### Strain along [110] under uniaxial stress as a means of setting the uniaxial stress of TiSnPb2O6 (Fm-3m)

This study identifies, by calculation, the strain along [110] under uniaxial stress required for the uniaxial stress of TiSnPb2O6 (Fm-3m) to equal −2.46 GPa within 0.40 GPa. All runs use PBE as implemented in VASP. The settings considered here are limited to -2, -1, +1 and +2 %.

An initial run at −2 % yields −3.51 GPa. The present value is too low. Because more stretching needs more tensile stress, the appropriate next setting is −1 %, and this yields −1.49 GPa. Although the results for the adjacent settings −2 % and −1 % enclose the target of −2.46 GPa, neither is sufficiently close. The search therefore ends without a match, the best result being −1.49 GPa for −1 %. Interpolating linearly gives an estimate of roughly −1.5 %.